The target is a work function of 4.568 eV for TaN (WC type), within 0.006 eV. We calculate with r2SCAN in VASP to locate the thickness of a film with (11-20) faces that gives it. Runs are available at 4.4, 5.9, 7.3 and 8.8 Å and at no other setting.

The first run, at 5.9 Å, gives 4.537 eV.

The value lies below the target. With only one run, the direction is unclear, so a second run at 7.3 Å follows and gives 4.567 eV. The value is close enough to the target, so the search concludes after two runs.